Which of 13 crystals that contain tin has a band gap of 1.92 eV, within 0.09 eV? To answer this, the band gap is computed for each candidate in turn, with SCAN in VASP 6.6.1. The crystal structures were relaxed beforehand with PBEsol, a different method from the one used for these values. The following table gives the known mean atomic mass of every candidate.

```
candidate   structure  mean atomic mass (u)
Zr2HfSn3N8       C2/m                 59.22
MoSnS4          P-4m2                 57.15
Zn2GeSnO6        C2/m                 41.81
CaSnO2           Pmma                 47.70
Si3Ge2Sn3         R3m                 73.21
CuSn4As3        P-6m2                 95.39
BaCuSnSe4        I4mm                 90.78
Mg2SiSnN4        Aem2                 31.43
SiGeSn2O8        Imm2                 38.84
Sn4TeSeS6         R3m                 72.81
Si2GeSnO8          P1                 31.29
SrCaSn2O6      P4/mmm                 46.11
BaSn2S3          Cmcm                 78.49
```

Earlier results for crystals that contain tin show that a higher mean atomic mass mostly goes with a smaller band gap. This tendency guided the choice of candidates.

Starting with CuSn4As3, the calculated value is 0.00 eV.

Since the result is too low, Zr2HfSn3N8 is chosen next for its lower mean atomic mass of 59.22 u. Its calculated value is 0.45 eV.

This result is too low, so a crystal with a lower mean atomic mass is taken next: Mg2SiSnN4, with 31.43 u. It gives 1.84 eV.

Its value lies within the tolerance, and it is thus the crystal sought.